### Finding the pressure that gives AlAs (zinc blende) the wanted mean nearest-neighbour distance

The question for AlAs (zinc blende) is which pressure puts its mean nearest-neighbour distance at 2.4637 Å, allowing 0.0010 Å either way. We find out with PBE calculations in CP2K 2026.2. Calculations were possible only at 0, 0.5, 1, 1.5 and 2 GPa.

We start at 0 GPa, which gives 2.4820 Å. The value so far is too high. Since pressure usually brings the atoms closer together, the next setting should lie on the side that corrects this, so we try 1 GPa, which gives 2.4701 Å. A linear estimate from the last two runs puts the target near 1.54 GPa, so we run at 1.5 GPa, the closest setting available, and get 2.4644 Å. With this result inside the tolerance, we can stop the search.